**Selecting chlorine-doped crystals that contain tellurium by substitution energy**

Which of 9 chlorine-doped crystals that contain tellurium has a substitution energy of −0.209 eV, within 0.050 eV? The substitution energy is calculated with rev-vdW-DF2 in Quantum ESPRESSO 7.5, one candidate at a time.

Known change in volume per atom of the candidates, from earlier calculations:

| candidate | crystal structure | defect | change in volume (%) |
|---|---|---|---|
| TaWTe2Se2 | P3m1 | Cl-doped, cell of 24 atoms | −1.91 |
| TiTe2 | CdI2 type | Cl-doped, cell of 27 atoms | −0.51 |
| WMoTe3S | P3m1 | Cl-doped, cell of 24 atoms | 0.57 |
| WMoTeS3 | P3m1 | Cl-doped, cell of 24 atoms | 0.67 |
| MoTe2 | P6_3/mmc | Cl-doped, cell of 24 atoms | −1.41 |
| TiMoTe2S2 | P3m1 | Cl-doped, cell of 24 atoms | 0.19 |
| WMoTe2SeS | P3m1 | Cl-doped, cell of 24 atoms | −1.22 |
| WMoTe3Se | P-3m1 | Cl-doped, cell of 36 atoms | −1.14 |
| WMo3Te6S2 | P-6m2 | Cl-doped, cell of 36 atoms | 0.19 |

Among chlorine-doped crystals that contain tellurium, a larger change in volume per atom has mostly gone with a higher substitution energy in earlier results. The choice of the next candidate relies on this, within chlorine-doped crystals that contain tellurium only. Cl-doped WMoTe3Se comes first and gives 0.132 eV. The next candidate, Cl-doped MoTe2, has a smaller change in volume per atom of −1.41 % and gives −0.225 eV. This crystal is the one sought, and the search ends after two runs.